Among 11 crystals that contain ruthenium, one with a density of states near the Fermi level of 0.609 states/eV per atom (tolerance 0.020 states/eV per atom) is sought. Each candidate is calculated in turn at the r2SCAN level in GPAW. Values of mean nearest-neighbour distance for each candidate, from earlier calculations, are listed below.

```
candidate    structure  mean nearest-neighbour distance (Å)
TiAlNiRu          P4mm                               2.5682
RuS2            rutile                               2.3217
Ta2Ru3MoSi3       Amm2                               2.4965
RuW             P4/mmm                               2.7443
NbRu         CsCl type                               2.7395
MnRu         CsCl type                               2.6000
RuAs         NiAs type                               2.5161
Ru4BiP            P4mm                               2.3893
TaCo3Ru3Mo        P4mm                               2.5879
PtRu7            P-6m2                               2.6323
TiNb4Ru5        P4/mmm                               2.7149
```

Earlier results show that densities of states near the Fermi level of crystals that contain ruthenium mostly rise with their mean nearest-neighbour distances. The choice of candidates follows this. For RuAs, the first candidate, the calculated density of states near the Fermi level is 0.665 states/eV per atom. Above target. Next is Ta2Ru3MoSi3, with a smaller mean nearest-neighbour distance (2.4965 Å). Result: 0.600 states/eV per atom. The result matches the target, which identifies this crystal as the one sought and ends the search.